Which of 13 crystals that contain palladium has a mean nearest-neighbour distance of 2.4360 Å, within 0.0200 Å? The candidates were calculated one at a time with PET-OMat-S in UPET to answer this. The candidates are listed below together with their mean atomic mass, known in advance.

\begin{tabular}{lrr}
\hline
candidate & structure & mean atomic mass (u) \\
\hline
LiAl2Pd & Heusler & 42 \\
CaZrPd6B & P4mm & 87 \\
InAu2PdSn & P3m1 & 147 \\
CuAg3Pd2Sn2 & Amm2 & 105 \\
Pd2Ru2Si3Ge & Pm & 71 \\
NiPdTe4 & P2/m & 113 \\
Fe2Ni2PdPt3 & Pmmm & 115 \\
CeGa2Pd2 & P4/nmm & 98 \\
Au5PdSn2 & Pmm2 & 166 \\
FePdRh2 & P4mm & 92 \\
PdO & P4\_2/mmc & 61 \\
Cs2PdAs2 & Cmcm & 104 \\
Co4Pd & Immm & 68 \\
\hline
\end{tabular}

Earlier results for crystals that contain palladium show that those with a higher mean atomic mass mostly have a larger mean nearest-neighbour distance, and this guided the choice of candidates. The search begins with Au5PdSn2, which gives a mean nearest-neighbour distance of 2.8843 Å. Since the result lies above the target, the next candidate has a lower mean atomic mass. It is CeGa2Pd2, at 98 u, and it gives 2.6719 Å. The value is too high, which points to a crystal with a lower mean atomic mass, and PdO, whose mean atomic mass is 61 u, yields 2.0498 Å. A linear estimate based on the last two results suggests a mean atomic mass of about 84 u. The nearest remaining candidate is CaZrPd6B, at 87 u, with a result of 2.4968 Å. Being too high, the result leads to Pd2Ru2Si3Ge, a candidate with a lower mean atomic mass of 71 u. Its calculation gives 2.4497 Å. This crystal meets the target within the tolerance and ends the search.